Which of 13 crystals that contain oxygen has a volume per atom of 10.478 Å³, within 0.200 Å³? The volume per atom is calculated with SevenNet-0 in SevenNet 0.13.0, one candidate at a time.

The table lists the known mean atomic mass of every candidate.

```
candidate	structure	mean atomic mass (u)
SrRu2PbO6	I-42m	59
Mg5CdO6	C2/m	27
Ba3ZrSn2O9	P4/mmm	59
La2YNbO7	Ama2	52
YNbO4	I-4m2	41
Na4Ta3SbO12	P-1	47
HfO2	Pca2_1	70
SiO2	rutile	20
BaSrPb2O6	P4/mmm	74
MgZnGe2O6	Cm	33
MgZn3Cd4O8	Pm	50
CoAgO2	R-3m	50
Sr2I2O	Cmmm	89
```

For crystals that contain oxygen, earlier results link a higher mean atomic mass to a larger volume per atom in most cases, which guides the choice of candidate. The first candidate is SrRu2PbO6, with a volume per atom of 12.591 Å³. This is more than the target, which points toward a lower mean atomic mass. La2YNbO7, with 52 u, gives 14.626 Å³. The step to La2YNbO7 went away from the target despite the rule of thumb. Since the mean atomic mass is not all that counts, the search goes on. Over target, so lower mean atomic mass next. Candidate YNbO4, mean atomic mass 41 u. Result: 15.289 Å³. Against the rule of thumb, YNbO4 moved the result away from the target. The mean atomic mass alone does not decide, and the search continues. Since the result is above the target, I picked Mg5CdO6, whose mean atomic mass is lower, at 27 u. It came out at 10.349 Å³. That meets the target of 10.478 Å³, and the search stops after four runs.